The aim is to find the biaxial strain in the (001) plane that brings the density of Mo4TeSe7 (Pm) to 6.938 g/cm³, to within 0.020 g/cm³. Calculations use PBE+D3(BJ) in GPAW 26.7.0. The available settings are 0, +1.5, +3 and +4.5 %, and runs are limited to these.

We start at 0 % and obtain 7.279 g/cm³. Next comes +3 %, chosen because stretching a crystal usually lowers its density and the value so far is too high. This run gives 6.947 g/cm³. This lies within the tolerance of the target, so the search ends after two runs.